**Which of the crystals of space group P-42m has the wanted transverse speed of sound**

The search covers 15 crystals of space group P-42m and seeks a transverse speed of sound of 3.7 km/s, within 0.1 km/s. Each step is one PET-OMat-S calculation in UPET. The table lists the known mean atomic mass of each candidate.

```
candidate    mean atomic mass (u)
Y2ScGaN4                       44
ScAlGa2N4                      33
Ga4SbAs2P                      73
ScGaB2N4                       24
SrLiAl2InP4                    43
Si14SnC                        33
Al5Au4Sn3                     107
Al5In3Au4                     106
Si14SnPb                       45
GeSnC6                         33
Ga4Sb2AsP                      79
YAl2GaN4                       34
ZnIn2S4                        60
SrLiAlIn2P4                    53
MgZn2CdSe4                     73
```

Guide: among crystals of space group P-42m, earlier results link a higher mean atomic mass with a lower transverse speed of sound in most cases.

First candidate: ScAlGa2N4, with 4.1 km/s.

To lower the result, the next crystal has a higher mean atomic mass: SrLiAl2InP4, 43 u, giving 2.1 km/s.

A straight line through the last two results puts the target at a mean atomic mass of about 35 u. Of those left, YAl2GaN4 (34 u) is nearest and gives 3.6 km/s.

The search is over: this is the crystal sought. Total: three runs.